Among 11 crystals that contain copper, a crystal with a shear modulus of 72 GPa, within 1 GPa, is sought. Candidates are calculated one after the other with EAM in LAMMPS 22 Jul 2025. For each candidate, the mean nearest-neighbour distance has been determined in earlier calculations. These values are collected in the table below.

| candidate | mean nearest-neighbour distance (Å) |
|---|---|
| TiTaCu (P4/nmm) | 2.71 |
| Co3Ni3Cu2 (P4mm) | 2.51 |
| Fe2Ni4CuPt (P2/m) | 2.51 |
| Cu3Pd2 (R-3m) | 2.60 |
| FeCu (R-3m) | 2.55 |
| FeCo2Ni4Cu (Pmm2) | 2.50 |
| Co2Cu3 (Immm) | 2.50 |
| Co2Ni3Cu2 (Cm) | 2.49 |
| CoNiCu3Pt (P3m1) | 2.52 |
| TiCu4Ag (F-43m) | 2.59 |
| Ti4NiCu5 (P4/mmm) | 2.62 |

For crystals that contain copper, it is known from earlier results that a larger mean nearest-neighbour distance mostly goes with a lower shear modulus. Candidates are chosen with this in mind. A first calculation was made for CoNiCu3Pt, giving 52 GPa. The value is too low. The search moves to a smaller mean nearest-neighbour distance. For Co2Ni3Cu2, with 2.49 Å, the result is 72 GPa. The target of 72 GPa is met by this crystal, so the search is ended here.